# Selection from crystals of space group C2/m that contain oxygen by density

The task is to find, among 11 crystals of space group C2/m that contain oxygen, a crystal with a density of 7.387 g/cm³, within 0.080 g/cm³. Candidates are calculated one at a time with PBEsol in VASP 6.6.1.

The mean atomic mass of each candidate is already known and is listed below.

| candidate | mean atomic mass (u) |
|---|---|
| TaPb2BiO6 | 90.0 |
| AlCo2AgO4 | 39.6 |
| Ga4SiO8 | 33.5 |
| GdAlO3 | 46.4 |
| Ta2MnSnO8 | 55.3 |
| HfTi2NbO8 | 41.3 |
| Li2CO3 | 12.3 |
| Hf2Zn2GeO8 | 53.0 |
| Sr2RuSnO6 | 49.1 |
| ZnGe2O3 | 43.1 |
| SrBiO3 | 68.9 |

Earlier results for crystals of space group C2/m that contain oxygen show that a higher mean atomic mass mostly comes with a higher density. This trend guides the choice of candidates.

1. For ZnGe2O3, the first candidate, the density comes out as 5.252 g/cm³.
2. Too low. Moving to a higher mean atomic mass, the next candidate is SrBiO3 (68.9 u), with a result of 7.363 g/cm³.

The search ends here, since this crystal meets the target within the tolerance.